This memo tracks a search over 11 crystals of three elements. Target band gap: 2.3 eV, within 0.1 eV. Runs use r2SCAN+D3(BJ) in the unnamed code, one crystal at a time. The crystal structures were relaxed beforehand with PBE. Candidates and their known mean atomic mass:

```
candidate  structure  mean atomic mass (u)
TiNb2N3         C2/m                  45.9
Zn2Cd3S5          Cm                  62.8
TaNbO4          Cmmm                  56.3
GdYSb2          R-3m                 122.4
ZnHg2Te3          C2                 141.6
Zr3HfO8         Pmm2                  48.3
MgZn7O8           Pm                  38.1
Ga3InBi4          Cm                 145.0
Zr3TiO8         Pmm2                  37.5
SrCaGe          Pnma                  66.8
In2SbAs        P-4m2                 106.6
```

The choice follows a trend seen in earlier results. For crystals of three elements, those with a higher mean atomic mass mostly have a smaller band gap.

We start with In2SbAs. Result: 0.0 eV.

The value falls short. A crystal with a lower mean atomic mass should help. TiNb2N3, at 45.9 u, gives 0.0 eV.

Too low. We choose Zr3TiO8, with a lower mean atomic mass of 37.5 u. It gives 3.0 eV.

A linear estimate puts the target at about 39.5 u in mean atomic mass. The nearest candidate left is MgZn7O8, with 38.1 u. Result: 1.4 eV.

The search ends here without a match. The expected mean atomic mass lies between 37.5 u and 38.1 u. This follows from the data collected and the rule used to pick candidates. The untried candidates all lie outside this range. Zr3TiO8 came closest, with 3.0 eV.